Which biaxial strain in the (001) plane gives the wanted volume per atom for ZrTi2Pb3O9 (P4mm)

For ZrTi2Pb3O9 (P4mm), I need the biaxial strain in the (001) plane that brings the volume per atom to 14.43 Å³, within 0.08 Å³. The runs use MACE-MPA-0 in MACE. Runs are possible at 0, +0.75, +1.5 and +2.25 % only.

I start at 0 %. It gives 14.74 Å³.

Since the first run sat at an extreme setting and gave too high a value, only one direction is left to search. The next run used +0.75 %. It gave 14.68 Å³.

Still short of the target. I move further, to +1.5 %: 14.60 Å³.

Right way, too small a step. I try +2.25 %, which gives 14.20 Å³.

I found no setting within the tolerance. Between the neighbours +1.5 % and +2.25 % the result passes 14.43 Å³, at about +1.82 % if I draw a straight line. The nearer of the two is +1.5 %, with 14.60 Å³.

For reference, I list the runs above in chronological order.

| strain (%) | volume per atom (Å³) |
|---|---|
| 0 | 14.74 |
| 0.75 | 14.68 |
| 1.5 | 14.60 |
| 2.25 | 14.20 |